This section looks for a band gap of 2.7 eV, within 0.1 eV, among 13 crystals of space group P1. We compute the band gap of each candidate separately, with PBEsol in SIESTA. All structures were first relaxed with r2SCAN. The calculations here used those structures. For all candidates, the mean atomic mass is known in advance. It is given below.

| candidate | mean atomic mass (u) |
|---|---|
| WMoS3O | 65.33 |
| Cs4Te3Se3 | 115.14 |
| MgGeSbAs | 73.40 |
| Zn2Pb2SbAsP2 | 100.47 |
| ScTa2AlO8 | 46.82 |
| Al2Ga4As3P3 | 54.21 |
| Si6Ge3Sn3N16 | 34.52 |
| Cd2GeSnAsP3 | 73.00 |
| Zn4Sn4Sb2AsP5 | 75.60 |
| Cu5SbAsO10 | 39.67 |
| Mg4Ga2Ag2Se3S5 | 53.10 |
| Li4AlGa3O8 | 24.49 |
| NaLiLa2Hf4O12 | 60.68 |

In earlier results for crystals of space group P1, the mean atomic mass and the band gap mostly move in opposite directions. A higher mean atomic mass thus points to a smaller band gap. This guides the choice. First comes WMoS3O. Its result is 0.0 eV. This is too low. So a crystal with a lower mean atomic mass is next: Li4AlGa3O8, with a mean atomic mass of 24.49 u. It gives 3.7 eV. The last two results define a straight line. It meets the target at a mean atomic mass of about 35.53 u. Si6Ge3Sn3N16, at 34.52 u, is nearest among those left. It yields 2.7 eV. This is the crystal that was sought.